# Matching a wanted band gap among crystals that contain silicon

There are 11 crystals that contain silicon to choose from. We want one with a band gap of 3.8 eV, give or take 0.2 eV. Each candidate is calculated in turn with HSE06@PBE in GPAW. The structures themselves were not relaxed here. That was done before, with PBEsol. We already know the mean atomic mass of all candidates. Here it is.

| candidate | structure | mean atomic mass (u) |
|---|---|---|
| Si2GeSnO8 | Imm2 | 31 |
| SiSn | R-3m | 73 |
| ZrHfSi2Ge4O16 | C2/m | 36 |
| SiGeSnO6 | P2 | 35 |
| Zr3Si3N8 | P-6 | 34 |
| GeSiC2 | P31m | 31 |
| YNbSi2O8 | I-4 | 30 |
| SiO2 | P6_3/mmc | 20 |
| HfSi4GeN8 | I-4 | 34 |
| Mg4SiSnO8 | P3m1 | 27 |
| Si3SnO8 | Cmmm | 28 |

Earlier results for crystals that contain silicon show a pattern. Those with a higher mean atomic mass mostly have a smaller band gap. This guides the choice of the next candidate.

The search begins with SiGeSnO6. The calculation gives 4.8 eV.

To bring the value down, we need a higher mean atomic mass. ZrHfSi2Ge4O16 has 36 u and gives 3.7 eV.

That is close enough to 3.8 eV. The search among the crystals ends here.